**Finding the biaxial strain in the (11-20) plane that gives ZrHfPb2O6 (R3m) a set density**

The biaxial strain in the (11-20) plane is sought at which the density of ZrHfPb2O6 (R3m) comes to 8.616 g/cm³ (tolerance 0.020 g/cm³). Method: PBE in VASP 6.6.1. The search is restricted to the settings -1.2, 0, +1.2 and +2.4 %.

The first run, at +2.4 %, gives 8.476 g/cm³. Stretching a crystal usually lowers its density. With the value too low, the search moves to 0 %, which gives 8.735 g/cm³. Drawing a straight line through the last two results gives roughly +1.1 %. The closest setting, +1.2 %, yields 8.605 g/cm³. This matches 8.616 g/cm³ within the tolerance. The search ends after three runs.